The question addressed here is at which pressure the mean nearest-neighbour distance of PdTe2 (CdI2 type) reaches 2.70 Å, within 0.01 Å, and it is answered by PBE calculations in CP2K. Calculations are available only at 0, 2, 4 and 8 GPa, so the answer can be given only in terms of these settings.

The first setting tried is 0 GPa, which gives 2.76 Å. The value obtained so far is too high, and since pressure usually brings the atoms closer together, the next run was placed at 4 GPa, which gave 2.73 Å. A linear estimate based on the last two runs puts the target near 8.0 GPa. Since the closest setting available is 8 GPa, the run is made there, with a result of 2.70 Å. With this value inside the tolerance, the search is complete, having taken three runs in total.